Matching a wanted shear modulus across crystals that contain lead

The search covers 14 crystals that contain lead and looks for a shear modulus of 40.5 GPa, allowing 2.0 GPa. Candidates are calculated singly with MACE-MPA-0, using MACE. Earlier calculations already provide the formation energy for every candidate, and these values are collected in the following table.

```
candidate,formation energy (eV/atom)
GeSnPb4C4 (Imm2),1.09
ZrHfSnPb3O9 (P3m1),-2.29
ZrSnPb2Se6 (Cm),-0.62
Mg4PbBi2P2 (P4/mmm),-0.20
Pb5SeS4 (R-3m),-0.55
ZnAu2Sn2Pb (R3m),-0.12
Ba2RuPbO6 (P4/mmm),-1.83
Ge5Pb2C (P3m1),0.54
Ca3PbO (Pm-3m),-1.62
GeSn2Pb2 (R3m),0.17
Li6PtPb2 (P-62m),-0.32
ZrHfSnPb3O9 (Cm),-2.29
LaPb2Bi (P4/mmm),-0.50
PbSb2O6 (R-3m),-1.54
```

The choice is guided by earlier results for crystals that contain lead, where the shear modulus is mostly lower when the formation energy is higher.

The first candidate is Li6PtPb2, whose shear modulus comes out as 13.5 GPa.

With the last result too low, Ca3PbO is chosen next for its lower formation energy of -1.62 eV/atom. Its calculation gives 40.1 GPa.

This crystal is therefore the one the search was looking for, and the search ends after two runs.